The target is a Debye temperature of 403 K, within 30 K, and the candidates are 13 crystals of space group P3m1. Calculations with PET-OMAD-S in UPET 0.3.1 are run for one candidate after another.

The following table gives the mean atomic mass of every candidate, which is known in advance.

```
candidate,mean atomic mass (u)
ScCuS2,43.2
Al5BPN5,20.6
TaGe2Sn,111.2
HfWCN,97.1
AgGaS2,60.4
AlAgS2,49.7
TaGeSnC,96.1
AlB2N3,15.1
Ca2Mg4Bi3Sb,92.6
SiGe4Sn8Pb3,118.1
MgCd3Te2S2,85.1
Al3P2N,26.2
SiGe3Sn2,80.6
```

The choice of candidates is guided by earlier results for crystals of space group P3m1: there, a higher mean atomic mass mostly comes with a lower Debye temperature.

The first crystal to be calculated is Al3P2N, and the result is 536 K. The last result exceeds the target, so ScCuS2 is calculated next, with a higher mean atomic mass of 43.2 u. It gives 401 K. That meets the target of 403 K within the tolerance, and the search stops after two runs.